For BN (zinc blende), find the pressure at which the Poisson's ratio comes to 0.1816 within 0.0020. Each run is a calculation with PET-OMAD-S in UPET 0.3.1. At settings other than 0, 5, 10 and 20 GPa, no runs are possible.

At 0 GPa, the first run gives 0.1458. Result of the first run: too low, at an extreme setting. That leaves the settings on one side only. Next: 5 GPa, which gives 0.1554. Drawing a straight line through the last two results puts the target at about 18.6 GPa, so 20 GPa is run next and gives 0.1818. Here the result meets the target of 0.1816 within the tolerance, and the search is finished.

For reference, here are all the runs in the sequence in which they were made.

\begin{tabular}{lr}
\hline
pressure (GPa) & Poisson's ratio \\
\hline
0 & 0.1458 \\
5 & 0.1554 \\
20 & 0.1818 \\
\hline
\end{tabular}